We search for the biaxial strain in the (001) plane that sets the mean nearest-neighbour distance of TaGa3 (I4/mmm) to 2.64 Å within 0.01 Å. Each run uses PET-MAD-S 1.6 in UPET. Calculations are available only at -1.2, 0, +1.2 and +2.4 %.

We start at 0 %. This gives 2.67 Å. The current result is too high. It is known that stretching a crystal usually moves its atoms apart. This points to -1.2 %, which yields 2.64 Å. The search is complete after two runs, as this result lies within the tolerance.